For W2SiC (R-3m), the pressure required to bring the density to 13.51 g/cm³, within 0.01 g/cm³, was established by a series of r2SCAN calculations with the unnamed plane-wave code. The search is limited to the values 0, 1.5, 3 and 4.5 GPa, at which calculations can be performed.

The search was started at 3 GPa, where 13.59 g/cm³ was found. The value obtained so far was too high. Since pressure raises the density, the search moved to 0 GPa, which gave 13.44 g/cm³. Linear estimation from the last two runs gives approximately 1.4 GPa. The calculation was therefore performed at 1.5 GPa, the nearest setting available, and gave 13.51 g/cm³. The target of 13.51 g/cm³ is thus met within the tolerance, and the search was concluded after three runs.